The question to be answered is at which biaxial strain in the (100) plane the strain normal to the plane of Ni2Cu2Ru (C2/m) reaches 4.1 %, within 0.4 %. It is answered by calculations with CHGNet 0.3.0 in the chgnet package. It is assumed that runs are possible at -3, -1.5, +1.5 and +3 % and at no other settings.

The search is begun at -1.5 %, where 2.0 % is found. The next setting is fixed by the observation that a crystal that is stretched in a plane usually gets thinner across it. As the present value is too low, the run is made at -3 %. It gives 4.1 %. Since this lies within the tolerance, no further run is needed.